We search 13 crystals that contain oxygen for one with a density of 5.50 g/cm³, within 0.09 g/cm³. Each candidate is calculated in turn with rigid-ion Morse in LAMMPS 22 Jul 2025.

The mean atomic mass is already known for every candidate and is listed below.

| candidate | structure | mean atomic mass (u) |
|---|---|---|
| MgTiZnSnO6 | R3 | 35.2 |
| SiGeSnO6 | P2 | 35.0 |
| CaSc2SnO6 | R3 | 34.5 |
| CaZn5O6 | R3 | 38.6 |
| ZrGeO4 | Pmma | 38.0 |
| Mg2Zn3O5 | Imm2 | 32.5 |
| Mg2ZnO3 | P6_3/mmc | 27.0 |
| ScAlCu2O4 | P-3m1 | 32.9 |
| Zn4SiGeO8 | P3m1 | 35.0 |
| Mg6ZnO7 | C2/m | 23.1 |
| SiGeSn2O8 | C2/m | 38.8 |
| Ba3SrSn4O12 | Im-3m | 58.3 |
| BaSc2SnO6 | R32 | 44.2 |

The choice is guided by a trend seen in earlier results for crystals that contain oxygen: a higher mean atomic mass mostly means a higher density.

We start with SiGeSnO6, which gives 3.23 g/cm³.

This is too low, so we go to a crystal with a higher mean atomic mass: Ba3SrSn4O12, whose mean atomic mass is 58.3 u. It gives 6.97 g/cm³.

Too high, so we pick a lower mean atomic mass. For BaSc2SnO6, with 44.2 u, we get 5.55 g/cm³.

This is the crystal we were after, which ends the search after three runs.